The task in this exercise is to find the share of O replaced by Se that brings the volume per atom of SrO (rock salt) to 20.527 Å³, to within 0.600 Å³, using PBEsol as implemented in VASP. Calculations are available only at the following settings: 0, 25, 50, 75 and 100 %.

We begin at 100 % and obtain 29.871 Å³. Here the first result is too high, and it came from an extreme setting. That leaves settings on one side only. Taking 50 % next, we obtain 24.334 Å³. The linear estimate from the last two runs is about 16 %. Taking the nearest setting, 25 %, we find 20.890 Å³. We have reached the target of 20.527 Å³ within the tolerance, so we stop.